## Searching crystals that contain arsenic for a target effective electron mass

I looked for a crystal among 8 crystals that contain arsenic with an effective electron mass of 0.8 mₑ, give or take 0.1 mₑ. Each candidate was calculated in turn with mBEEF in VASP.

For each candidate, the band gap from earlier calculations is as follows.

| candidate | structure | band gap (eV) |
|---|---|---|
| InAsF6 | R-3 | 4.03 |
| NaLi2As | Heusler | 1.79 |
| HfRhAs | half-Heusler | 0.53 |
| MgZnSi2Sb2As2 | C2 | 0.91 |
| TiRhAs | half-Heusler | 1.07 |
| CdSiSbAs | I2_12_12_1 | 0.62 |
| SrCa2As2 | P-3m1 | 2.13 |
| CdSiAs2 | I-42d | 1.17 |

For crystals that contain arsenic, earlier results point to a pattern: a larger band gap usually comes with a larger effective electron mass. That is what I went by here. For NaLi2As, the first one I calculated, the effective electron mass is 0.3 mₑ. Since the result is below the target, I picked InAsF6, with a larger band gap of 4.03 eV. Its result is 0.8 mₑ. This is the crystal I was looking for, so the search ends here.